We search for the pressure that brings the band gap of LiAlO2 (R-3m) to 7.80 eV, within 0.01 eV, using rSCAN calculations in VASP. Calculations are available only at 0, 1.5, 3 and 4.5 GPa.

The run at 4.5 GPa comes first and gives 7.89 eV.

With the value of the first run too high at the extreme setting, the search can proceed in one direction only. It continues with 3 GPa, giving 7.80 eV.

At 3 GPa, with 7.80 eV, the target is met. In total, two runs were needed.